Finding the share of Ni replaced by Pd that gives Ni (fcc) a chosen density

The question here is at which share of Ni replaced by Pd the density of Ni (fcc) reaches 11.47 g/cm³, to within 0.10 g/cm³. We answer it with PBEsol calculations in VASP 6.6.1. Keep in mind that the search is limited to the settings 0, 25, 50, 75 and 100 %, because runs can only be carried out at these.

Our first calculation is at 100 %. The result is 12.17 g/cm³.

We started at the edge of the range of settings. That result was too high, which left only the settings on one side as candidates. Of these, 75 % came next, with a result of 11.52 g/cm³. The value is within the tolerance, which completes the search after two runs.